## Locating the thickness of a hydrogen-capped film with (110) faces at which SnC (zinc blende) attains a prescribed ionisation energy

We ask what thickness of a hydrogen-capped film with (110) faces brings the ionisation energy of SnC (zinc blende) to 4.66 eV, allowing a deviation of 0.01 eV. The answer is sought through calculations with PBEsol in SIESTA. It should be kept in mind that the available settings are restricted to 5.4, 7.2, 9 and 10.8 Å, and no calculation can be performed between or beyond them.

We begin at 7.2 Å, where the calculation gives 4.54 eV. The value so far lies below the target, but one run alone does not reveal the direction in which to move, so a second is made at 10.8 Å, giving 4.43 eV. As the result has moved away from the target, the search turns back to 5.4 Å, on the other side, where the result is 4.66 eV. With this value inside the tolerance, the search comes to an end.